Calculations at the PBE level in VASP were used to locate the biaxial strain in the (100) plane at which Mg3AsP (Cmme) attains a density of 2.67 g/cm³, to within 0.01 g/cm³. Runs can be carried out only at -3, -2, -1 and 0 %, with no intermediate settings.

Starting at -3 %, we obtain 2.71 g/cm³.

So far the value is too high. It is known that stretching a crystal usually lowers its density, and the search therefore continues with -2 %, for which we obtain 2.67 g/cm³. With this result inside the tolerance, the search stops, having taken two runs in total.